## Screening crystals of two elements for a target longitudinal speed of sound

One candidate at a time, PET-OMat-S calculations in UPET give the longitudinal speed of sound of 11 crystals of two elements, until one reaches 4.3 km/s within 0.1 km/s. Values of the volume per atom, known from earlier calculations, are available for every candidate:

```
candidate,volume per atom (Å³)
CoNi2 (C2/m),10.78
GeSn (zinc blende),29.99
MnCo7 (Cmm2),10.88
Co3Pd (P-6m2),12.15
Mn2Ir7 (P-31m),14.13
Mg3Bi (Cu3Au type),24.78
SiSb (rock salt),22.39
PtSi (Pnma),15.31
NiAg (P-3m1),14.36
MgTe (wurtzite),34.52
VMn (CsCl type),11.85
```

Earlier results for crystals of two elements show that those with a larger volume per atom mostly have a lower longitudinal speed of sound. The search uses this to choose the next candidate. For Mg3Bi, the first candidate, the result is 3.1 km/s. With the value too low, PtSi follows, with a smaller volume per atom of 15.31 Å³. It yields 4.6 km/s. To lower the result, the search moves to a larger volume per atom, choosing SiSb (22.39 Å³). Its result is 4.3 km/s. This crystal is the one that was looked for, and the search ends after three runs.